It was to be determined at which biaxial strain in the (001) plane the band gap of AlB3PN3 (Cm) comes to 2.08 eV within 0.03 eV. Calculations were performed with GPAW at the HSE06@PBE level. All structures had been relaxed previously, using PBEsol. No runs can be carried out except at 0, +1, +2 and +3 %.

A first calculation was made at 0 %, yielding 1.40 eV. A value below the target was obtained in the first run, which used a setting at one end of the range. The search is therefore continued on the one remaining side, with +1 %. The result is 1.64 eV.

A linear estimate from the two most recent runs gives about +2.8 %. Since +3 % is the nearest available setting, it was used. The result was 2.08 eV. The tolerance is met, and the search is concluded with three runs in total.